Task: among 11 crystals that contain indium, find one with a formation energy of -0.806 eV/atom ± 0.050 eV/atom. Candidates are calculated one by one with PBEsol in VASP.

For reference, the mean nearest-neighbour distance of each candidate, known from previous calculations, is tabulated here.

| candidate | structure | mean nearest-neighbour distance (Å) |
|---|---|---|
| Ga2In8As8PN | C2 | 2.470 |
| In2Ni2Cu | P3m1 | 2.475 |
| AlGaIn2BSb5 | C2 | 2.521 |
| Al2Ga3InN6 | P1 | 1.924 |
| In2CuAg3Au2 | Pmm2 | 2.784 |
| AlInB10As12 | Cm | 2.102 |
| KInH2O2 | C2 | 1.480 |
| Ga3InTe2S4 | Cm | 2.369 |
| KInTe2 | I4/mcm | 3.028 |
| Zn3In2GeO8 | Cm | 1.953 |
| ScInN2 | Pmc2_1 | 2.107 |

Among crystals that contain indium, earlier results indicate that a larger mean nearest-neighbour distance mostly goes with a higher formation energy. The choice of candidates was guided by this.

The search begins with Ga2In8As8PN, which gives -0.141 eV/atom. Too high. Next is Al2Ga3InN6, whose mean nearest-neighbour distance is smaller (1.924 Å). Result: -0.796 eV/atom. This matches the target within the tolerance, and the search ends with this crystal.